Locating a target density for MgGeN2 (P3m1) by varying the biaxial strain in the (0001) plane

At what biaxial strain in the (0001) plane does the density of MgGeN2 (P3m1) come to 4.274 g/cm³, within a tolerance of 0.010 g/cm³? This is settled by calculations at the PBEsol level in VASP 6.6.1. Calculations are, however, available only at -2, -1, 0, +1 and +2 %, so the answer must be drawn from these settings alone.

At 0 %, the calculation yields 4.333 g/cm³.

It is known that stretching a crystal usually lowers its density. As the result obtained so far is too high, the search moves accordingly to +1 %, where the value is 4.269 g/cm³.

The search ends at +1 %, which gives 4.269 g/cm³ and thus meets the target of 4.274 g/cm³. It required two runs.

The runs, interpolated, suggest that 4.274 g/cm³ itself corresponds to approximately +0.92 %.